Our question concerns Ge3Sn (P-6m2): for which biaxial strain in the (0001) plane is its in-plane stress equal to -3.0 GPa, within a tolerance of 0.3 GPa? We answer it by calculation, using GPAW with r2SCAN. The available settings are limited to -2, -1, +1 and +2 %, and the answer must be sought among these.

The first run, at +1 %, gives 1.4 GPa. The current value is too high. From physics we expect the following: more stretching needs more tensile stress. Following this, we continue with -2 % and obtain -3.2 GPa.

With this result the target is met within the tolerance. In total the search required two runs. If we interpolate between the results, we find that exactly -3.0 GPa would be obtained at approximately -1.87 %.